## Finding the strain along a shortest lattice vector under uniaxial stress at which MoSeS (single layer) reaches a chosen minimum optical phonon frequency

We want to find the strain along a shortest lattice vector under uniaxial stress at which MoSeS (single layer) has a minimum optical phonon frequency of 166.7 cm⁻¹, within 0.4 cm⁻¹. The runs are done with GFN1-xTB, using tblite 0.8.0. The calculations are limited to a fixed set of settings, namely 0, +1.2, +2.4 and +3.6 %, and no values in between are available.

The first run, at 0 %, gives 175.0 cm⁻¹. With the first run at one end of the range and its value too high, there is only one direction left to search. +1.2 % comes next and yields 172.3 cm⁻¹. A linear estimate from the last two runs puts the target at roughly +3.7 %. The nearest setting is +3.6 %, which gives 166.8 cm⁻¹. This is within the tolerance, and the search is complete after three runs.

Set out in sequence, the runs just described are as follows.

| strain (%) | min. optical phonon at Γ (cm⁻¹) |
|---|---|
| 0 | 175.0 |
| 1.2 | 172.3 |
| 3.6 | 166.8 |